Determination of the pressure giving a set minimum direct gap for BaSnO3 (cubic perovskite)

Target: a minimum direct gap of 2.40 eV within 0.07 eV for BaSnO3 (cubic perovskite). Variable: pressure. Calculations: PBE, VASP 6.6.1. The admissible settings are 0, 5, 10 and 20 GPa, and no others.

Run 1 (0 GPa): 0.94 eV.

The starting setting was at one end of the range, and it fell short. Hence only settings on the opposite side are left, and 10 GPa is tried next, giving 1.71 eV.

Estimate (straight line, last two runs): 19.0 GPa. Available setting closest to it: 20 GPa, with 2.35 eV.

The result lies within the tolerance around the target 2.40 eV. The search stops after three runs.